Which pressure brings the volume per atom of CaCO3 (R-3c) to 11.484 Å³, within 0.100 Å³? Calculations with PBEsol, done in VASP 6.6.1, settle this. The choice of setting is limited to 0, 5, 10 and 20 GPa.

At 0 GPa, the first run gives 12.198 Å³.

Result so far: too high. From physics, pressure lowers the volume per atom. The search therefore continues with 5 GPa, which gives 11.517 Å³.

This is within the tolerance. The search ends.